For 12 crystals of space group P4/nmm, an elastic constant C11 of 152 GPa is sought, within 10 GPa. One candidate at a time is calculated, using PBE in the unnamed code. The mean nearest-neighbour distance of each candidate is known from earlier calculations. The values are listed below.

```
candidate	mean nearest-neighbour distance (Å)
LaMgBiSb	3.147
LuHS	2.437
NdHS	2.549
InAlN2	2.050
NbCr2WN2	2.065
ZrCoP2	2.440
LaZnSbO	2.579
ZrIrP2	2.571
WSiAs	2.579
TaPO5	1.620
WO3	1.830
CaClF	2.574
```

Earlier results for crystals of space group P4/nmm show that those with a larger mean nearest-neighbour distance mostly have a lower elastic constant C11. This is used to guide the choice.

1. The search begins with LaZnSbO. It gives 127 GPa.
2. This is too low. So a crystal with a smaller mean nearest-neighbour distance is taken next: ZrCoP2, with 2.440 Å. It gives 276 GPa.
3. The target is placed at a mean nearest-neighbour distance of about 2.556 Å by a straight line. The nearest candidate left is NdHS, with 2.549 Å. It gives 148 GPa.

This crystal is accordingly the one looked for, and no further crystals are examined.